Searching crystals of three elements for a given minimum direct gap

The task is to pick, from 10 crystals of three elements, a crystal whose minimum direct gap is 5.703 eV, within 0.100 eV. The minimum direct gap is computed with r2SCAN+D4 in the unnamed plane-wave code, one candidate after another. The mean nearest-neighbour distance values below come from earlier calculations, one for each candidate.

```
candidate	mean nearest-neighbour distance (Å)
Zn5SeS4 (R3m)	2.33
MgZn4O5 (C2/m)	2.11
Al2PN (Pmn2_1)	2.01
Ga3InSe4 (P2_1/m)	2.47
BiSbSe3 (R3m)	2.86
In2TeSe (R3m)	2.74
Mg3ZnO4 (Cmmm)	2.09
ThSiO4 (I4_1/amd)	1.76
In2Se2S (Imm2)	2.49
Ga4Se3S (P3m1)	2.42
```

Earlier results for crystals of three elements suggest that a larger mean nearest-neighbour distance usually goes with a smaller minimum direct gap, and we use that to guide the choice.

I started with In2TeSe, whose minimum direct gap comes out as 0.605 eV. The value is below the target. A crystal with a smaller mean nearest-neighbour distance is needed, so I took Al2PN (mean nearest-neighbour distance of 2.01 Å), and it gives 0.681 eV. Since the result is too low, I moved to a crystal with a smaller mean nearest-neighbour distance, namely ThSiO4 (1.76 Å), which gives 5.715 eV. So this is the one, and the search ends after three runs.